Setting the biaxial strain in the (0001) plane for a given density of Zn3SeS2 (P3m1)

It is to be determined at which biaxial strain in the (0001) plane a density of 4.712 g/cm³ ± 0.020 g/cm³ is obtained for Zn3SeS2 (P3m1). PET-MAD-S 1.6 calculations are run in UPET 0.3.1 for this. No settings other than -4.5, -3, -1.5 and 0 % are accessible for the runs.

First, 0 % is tried. This gives 4.553 g/cm³. It is known that stretching a crystal usually lowers its density. With the current value too low, the search was therefore moved to -1.5 %, which gave 4.650 g/cm³. The last two runs are joined by a straight line, which meets the target at about -2.5 %. The nearest setting, -3 %, gives 4.750 g/cm³. The target of 4.712 g/cm³ could not be met within the tolerance. It lies between the results for -3 % and -1.5 %, two neighbouring settings, of which -3 % comes closer with 4.750 g/cm³. Interpolating linearly between the two results, 4.712 g/cm³ is reached at about -2.4 %.